At which share of Cd replaced by Mg does the mean nearest-neighbour distance of CdS (rock salt) reach 2.631 Å, within 0.009 Å? We answer this with PET-OMat-S calculations in UPET. The choice is limited to 0, 25, 50, 75 and 100 %. A run at a setting in between is not possible.

Our first calculation is at 25 %. It yields 2.723 Å. This is too high. One run does not show which way to go, so we try 75 %. It gives 2.657 Å.

A linear estimate puts the target at about 95 %. We choose the nearest setting, 100 %. The run gives 2.613 Å. There is no setting between 75 % and 100 %. The target, 2.631 Å, falls between their results, but neither is close enough. The best we can do is 100 %, which gives 2.613 Å. If the value changed linearly between the two, it would reach the target at about 90 %.